Finding the biaxial strain in the (0001) plane at which VSnSe2S2 (P3m1) reaches a given volume per atom

At which biaxial strain in the (0001) plane would the volume per atom of VSnSe2S2 (P3m1) come to 21.647 Å³, within 0.050 Å³? This was determined by r2SCAN+D3(BJ) calculations in VASP. Runs were possible only at the following settings: -1.6, -0.8, 0, +0.8 and +1.6 %.

The search began at 0 %, which gave 21.983 Å³. At this point the result was too high. It is known that stretching a crystal usually gives it more volume. The search therefore moved to −1.6 %, which gave 21.523 Å³. Following a straight line through the last two points, the target was expected at about −1.17 %. The next run, at −0.8 %, gave 21.752 Å³. Between the neighbouring settings −1.6 % and −0.8 % the result crossed the target of 21.647 Å³, but neither setting gave a value within the tolerance, so no setting was found. The closest was −0.8 % at 21.752 Å³. On a straight line between the two results, the target was reached at about −1.17 %.